**The strain along [0001] under uniaxial stress that gives YSc2InN4 (R-3m) a chosen minimum optical phonon frequency**

The task is to find a strain along [0001] under uniaxial stress for YSc2InN4 (R-3m). At that strain along [0001] under uniaxial stress, the minimum optical phonon frequency should be 99 cm⁻¹, within 1 cm⁻¹. Calculations with PBEsol in VASP 6.6.1 answer this. The settings at which a calculation may be performed are restricted to -3.6, -2.4, -1.2 and 0 %.

A first calculation at 0 % gives 96 cm⁻¹. An end setting was tried first, and the value was too low. The remaining settings all lie on one side of it. Next comes -1.2 %, which gives 99 cm⁻¹. This result is within the tolerance. In total the search used two runs.